Selecting from sheets that contain oxygen by electron affinity

Among 9 sheets that contain oxygen, we want one with an electron affinity of 5.8 eV, give or take 0.1 eV. The calculations use LDA in GPAW 26.7.0 and treat one candidate per run. The relaxation of the structures was carried out with PBE+D3(BJ), before the calculations reported here. Earlier calculations have already provided the band gap of these candidates. They are listed here.

```
candidate	form	band gap (eV)
Hg2SiO4	single layer	2.80
As2O3	2 layers	3.46
NbIBrO	single layer	0.69
Ti2CO2	3 layers	0.82
Mg4H2O5	single layer	2.71
YIO	single layer	3.38
BiClO	single layer	2.55
WMoO4	2 layers	0.94
NbI2O	2 layers	0.60
```

Earlier results for sheets that contain oxygen show that those with a larger band gap mostly have a smaller electron affinity. This guides which candidate to try next. For the first candidate, BiClO, the calculation gives 4.9 eV. Since the value is too low, we pick WMoO4, whose band gap is smaller at 0.94 eV. The calculation gives 5.8 eV. That settles it after two runs: this crystal is the one we were looking for.